Runs with r2SCAN in VASP 6.6.1 are used to find the biaxial strain in the (001) plane that brings the volume per atom of Al4As3P (Pmm2) to 22.25 Å³, within 0.03 Å³. Calculations are available only at 0, +0.75, +1.5 and +2.25 %.

Starting at +1.5 %, the value is 22.57 Å³. 0 % comes next and gives 22.24 Å³. It was chosen because the value so far is too high and stretching a crystal usually gives it more volume. That is close enough to 22.25 Å³. The search needed two runs in all.